Among 12 crystals that contain beryllium, the one with a maximum zone-centre phonon frequency without LO shift of 491 cm⁻¹, within 6 cm⁻¹, is sought. The maximum zone-centre phonon frequency without LO shift is calculated with PBEsol in the unnamed code for one candidate at a time. Values of bulk modulus from earlier calculations are given for each candidate in the following table.

```
candidate,structure,bulk modulus (GPa)
Zn4BeTe2Se3,Imm2,61
Be5CdTe6,P31m,56
Be3CdSeS3,R3m,78
BeCd5Se3S3,P3m1,59
Be2SiSnP4,I-4,87
BeCd5Te4Se2,P3m1,46
Zn3Be2SeS4,R3m,80
ZnBe3SeS3,R3m,85
BeAg2SnS4,I-4,71
Be2AlCuS4,I-42m,94
Mg2BeCd2Te5,R3m,41
BeAgN,P2_1/c,117
```

For crystals that contain beryllium, it is known from earlier results that a higher bulk modulus is mostly accompanied by a higher maximum zone-centre phonon frequency without LO shift. This trend is used to select the next candidate. The calculation of Mg2BeCd2Te5 is carried out first and gives 464 cm⁻¹. A higher bulk modulus is sought in the next candidate because the last result lies below the target. This leads to BeCd5Te4Se2, with 46 GPa, which gives 452 cm⁻¹. Contrary to expectation, BeCd5Te4Se2 gives a value further from the target. This indicates that the bulk modulus is not all that counts, and further candidates are considered. A higher bulk modulus is sought in the next candidate because the last result lies below the target. This leads to Be5CdTe6, with 56 GPa, which gives 489 cm⁻¹. With this result inside the tolerance, the crystal is identified as the one sought, after three runs.